Our aim was to tune the strain along [001] under uniaxial stress until the volume per atom of LiMnAsO4 (Pnma) came within 0.005 Å³ of 12.062 Å³. All runs were done in UPET with PET-OMat-S. Our choice was restricted to the settings we could actually run, which were -0.5, 0, +0.5 and +1 %.

The run at 0 % comes out at 12.093 Å³. So far the value is too high. We know that stretching a crystal usually gives it more volume, so the next step was -0.5 %, which gave 12.060 Å³. That lies within the tolerance of the target, so no more runs are needed. An interpolation between the runs puts the exact value of 12.062 Å³ at about -0.470 %.